# Locating a target maximum zone-centre phonon frequency without LO shift among crystals of three elements

The question is which of 14 crystals of three elements has a maximum zone-centre phonon frequency without LO shift of 201.61 cm⁻¹, within 20.00 cm⁻¹. The maximum zone-centre phonon frequency without LO shift is calculated for one candidate at a time with PBE in VASP. Earlier calculations give the bulk modulus of each candidate, as listed below.

| candidate | bulk modulus (GPa) |
|---|---|
| Mg4PBr5 (P-62m) | 27.73 |
| K2BrCl (P4/mmm) | 17.08 |
| Al3NiRu (I4mm) | 158.62 |
| Sc3AlGe (Pm-3m) | 60.84 |
| NbSiC2 (P3m1) | 193.99 |
| Rb4SeS4 (P-43m) | 12.97 |
| CuAuSn2 (Pnnm) | 75.15 |
| In2AsN (P-4m2) | 72.86 |
| TiGaCu6 (P4/mmm) | 129.02 |
| GaIn3N4 (Pm) | 129.51 |
| LiAg3Cl4 (P-43m) | 27.59 |
| Ba2SrO3 (P-3m1) | 72.44 |
| MgHgTe2 (P6_3mc) | 33.87 |
| Ca2ZnPt (Amm2) | 45.18 |

Guiding the choice is a trend seen in earlier results for crystals of three elements, where a higher bulk modulus mostly goes with a higher maximum zone-centre phonon frequency without LO shift. A first calculation, for TiGaCu6, yields a maximum zone-centre phonon frequency without LO shift of 247.83 cm⁻¹. This is too high, so a crystal with a lower bulk modulus is next: CuAuSn2, with 75.15 GPa. It gives 195.59 cm⁻¹. Thus the crystal being looked for is found after two runs.